Search among 13 crystals of two elements for a minimum direct gap of 5.2 eV, within 0.2 eV. Method: r2SCAN in Quantum ESPRESSO, one candidate per run. The crystal structures were relaxed beforehand with r2SCAN+D3(BJ). Candidates, with mean atomic mass as already known:

```
candidate  structure  mean atomic mass (u)
AuCl3         P2_1/c                  75.8
CdCl2           R-3m                  61.1
HgO             Pnma                 108.3
HgO           P3_121                 108.3
MoS2        P6_3/mmc                  53.4
BeI2            Ibam                  87.6
SiBr4         P2_1/c                  69.5
SiH            P-3m1                  14.5
HBr           Cmc2_1                  40.5
HgS           P3_221                 116.3
BeBr2           Ibam                  56.3
BeCl2           Ibam                  26.6
WS2         P6_3/mmc                  82.7
```

The choice relies on earlier results for crystals of two elements: where the mean atomic mass is higher, the minimum direct gap is mostly smaller.

1. Candidate 1, HgO (Pnma): minimum direct gap 1.8 eV.
2. Below target. MoS2, whose mean atomic mass is lower at 53.4 u, gives 1.8 eV.
3. That is too low. Next comes a crystal with a lower mean atomic mass: BeCl2, at 26.6 u. It gives 7.4 eV.
4. By a linear estimate from the last two results, the target lies at about 37.1 u in mean atomic mass. Next is HBr (40.5 u): 5.1 eV.

This crystal satisfies the search for 5.2 eV. Total: four runs.